### Finding the pressure at which LaZn2 (P6/mmm) reaches a set lattice parameter a

Sought is the pressure that brings the lattice parameter a of LaZn2 (P6/mmm) to 4.587 Å, to within 0.002 Å, as calculated with PBEsol in the unnamed plane-wave code. Runs can be done only at 0, 1, 2, 3 and 4 GPa.

The first run, at 0 GPa, gives 4.605 Å.

Here the value is too high. It is known that pressure usually shortens the lattice parameters, so 2 GPa is chosen next. The run gives 4.580 Å.

Drawing a straight line through the last two results puts the target at about 1.4 GPa, so 1 GPa is run next and gives 4.592 Å.

Final answer: none of the settings works. The results for 1 GPa and 2 GPa, two neighbouring settings, bracket the target of 4.587 Å, but both lie outside the tolerance. The best is 1 GPa, with 4.592 Å. Linear interpolation reaches the target at roughly 1.4 GPa.